We seek the strain along [001] under uniaxial stress at which the density of BaS (rock salt) comes to 4.150 g/cm³, within 0.006 g/cm³. Each run is a calculation with PBE in VASP. The settings open to calculation are -2, -1, 0, +1 and +2 %.

Starting at 0 %, we obtain 4.181 g/cm³. The value so far is too high. It is known that stretching a crystal usually lowers its density. The next setting is therefore +2 %, on the side this points to. It gives 4.124 g/cm³. By a linear estimate, the target lies at about +1.1 %. The closest setting we can use is +1 %, which gives 4.152 g/cm³. This lies within the tolerance. The search ends here.